**Identifying a crystal with a specified effective hole mass among crystals of space group I-4**

We sought the crystal among 8 crystals of space group I-4 whose effective hole mass is 1.318 mₑ, within 0.060 mₑ. The effective hole mass was calculated for one candidate at a time with r2SCAN in VASP. The following table reports, for each candidate, the band gap obtained in earlier calculations.

| candidate | band gap (eV) |
|---|---|
| ZnGa2S4 | 2.941 |
| Si9Sn | 0.782 |
| WMoPb2O8 | 3.160 |
| HfSn5N8 | 0.768 |
| BeCdGe2As4 | 0.628 |
| YAlGa2N4 | 2.465 |
| ScHf2TaO8 | 4.206 |
| AlGaAg2Se4 | 1.278 |

Among crystals of space group I-4, a larger band gap mostly goes with a larger effective hole mass, according to earlier results. We use this to guide the search.

The first candidate was BeCdGe2As4, with an effective hole mass of 0.130 mₑ.

Since the value was below the target, we chose a crystal with a larger band gap. The choice was WMoPb2O8, at 3.160 eV, which gave 1.388 mₑ.

The last two results define a straight line that reaches the target at a band gap of about 3.019 eV. The nearest remaining candidate, ZnGa2S4 with 2.941 eV, gave 0.489 mₑ.

After three runs, no candidate met the search criterion. The values obtained, together with the selection rule, place the band gap of the sought crystal between 2.941 eV and 3.160 eV. No remaining untested crystal has a band gap in that range. The nearest value, 1.388 mₑ, was obtained for WMoPb2O8.